At what biaxial strain in the (001) plane does the band gap of LiNbO3 (C2/m) come to 3.638 eV, within a tolerance of 0.006 eV? This is settled by calculations at the PBE level in VASP 6.6.1. Calculations are, however, available only at -1, 0, +1 and +2 %, so the answer must be drawn from these settings alone.

A first calculation at 0 % produces 3.628 eV. The value falls short of the target. Since one run alone does not reveal the direction of change, a further calculation is performed at -1 %, yielding 3.656 eV. The search ends without success. Settings -1 % and 0 % are adjacent and bracket the target of 3.638 eV, yet both results fall outside the tolerance. Of these, 0 % comes closest, giving 3.628 eV, and a straight line between the two results would meet the target at roughly -0.4 %.